The target is a Young's modulus of 79.48 GPa, within 5.00 GPa, among 15 crystals that contain lead. We evaluate the candidates singly with PET-OMAD-S in UPET 0.3.1. The following table collects the mean nearest-neighbour distance of the candidates, taken from earlier calculations.

| candidate | mean nearest-neighbour distance (Å) |
|---|---|
| GePb6C5 (Pmm2) | 2.321 |
| GeSn2Pb (Pm) | 2.704 |
| Si7PbC8 (F-43m) | 1.910 |
| Y6AlPbC2 (P4/mmm) | 2.617 |
| Cd2SnPb2Se5 (R3m) | 2.916 |
| SiGe4Sn8Pb3 (P3m1) | 2.648 |
| BaPb3Se4 (Pm-3m) | 3.117 |
| Ge9Pb (Cm) | 2.481 |
| Cs4SnPbCl12 (P4/mmm) | 2.759 |
| CaPb3Se2S2 (R-3m) | 2.950 |
| Sc3PbB (Pm-3m) | 2.506 |
| SiSnPb (Cm) | 2.553 |
| CdPb2S3 (P-3m1) | 2.833 |
| NbRhPb (half-Heusler) | 2.690 |
| Pb2NCl (R-3m) | 2.704 |

Earlier results for crystals that contain lead show that those with a larger mean nearest-neighbour distance mostly have a lower Young's modulus. This guides the choice of candidates. The search starts with SiSnPb and yields 48.20 GPa. Since the value lies below the target, we choose a smaller mean nearest-neighbour distance and calculate Ge9Pb (2.481 Å), which gives 78.44 GPa. It is the crystal the search is after, so no further candidate is checked.